Screening crystals of space group C2/m that contain palladium by their transverse speed of sound

In this example we search among 12 crystals of space group C2/m that contain palladium. The goal is a transverse speed of sound of 2.160 km/s, within 0.030 km/s. We run EAM calculations in LAMMPS, one candidate after another.

Here is a table of the mean nearest-neighbour distance for all candidates. The values come from earlier calculations.

```
candidate    mean nearest-neighbour distance (Å)
CoNi2Pd                                     2.53
AgAu3Pd4                                    2.79
Co3Pd2                                      2.58
NiPd                                        2.57
FePd                                        2.57
Ni2PdPt                                     2.60
AgAu3Pd2                                    2.82
Ni3Pd2                                      2.55
AgAuPd2                                     2.79
Ni4Pd                                       2.49
Fe2CoNi3Pd2                                 2.59
Pd2Pt3                                      2.74
```

The mean nearest-neighbour distance is a good guide here. For crystals of space group C2/m that contain palladium, earlier results show that a larger mean nearest-neighbour distance mostly means a lower transverse speed of sound. We choose candidates with this in mind. Our first choice is Ni4Pd. For it we obtain 2.544 km/s. The value lies above the target. The next candidate should have a larger mean nearest-neighbour distance. Fe2CoNi3Pd2 has 2.59 Å, and it gives 2.358 km/s. This result is too high. So we pick a crystal with a larger mean nearest-neighbour distance. We choose Ni2PdPt, whose mean nearest-neighbour distance is 2.60 Å. It gives 2.053 km/s. After three runs, the search has not found the crystal it was looking for. The search rule and the results so far both point to a mean nearest-neighbour distance between 2.59 Å and 2.60 Å. We checked the remaining candidates against this range. None of them falls inside it. For comparison, the closest result was 2.053 km/s, for Ni2PdPt.